**Tuning the density of states near the Fermi level of NiCu (R-3m) by thickness of a film with (10-10) faces**

The aim is to determine at which thickness of a film with (10-10) faces the density of states near the Fermi level of NiCu (R-3m) reaches 1.08 states/eV per atom, within 0.01 states/eV per atom. This is addressed with calculations at the PBE level in GPAW 26.7.0. Calculations are available only at 3.6, 4.4, 5.1 and 5.8 Å.

The first run, at 3.6 Å, gives 1.28 states/eV per atom. A value that is too high at the very edge of the range leaves only one direction open. Accordingly, 4.4 Å is tried next, with a result of 1.16 states/eV per atom.

The target has not yet been reached, although the last step went the right way. The next calculation is carried out beyond the previous setting, at 5.1 Å, giving 1.10 states/eV per atom. The direction of the last step was correct, but its size was not sufficient. A run further on, at 5.8 Å, yields 1.08 states/eV per atom. With this result inside the tolerance, the search is complete after four runs.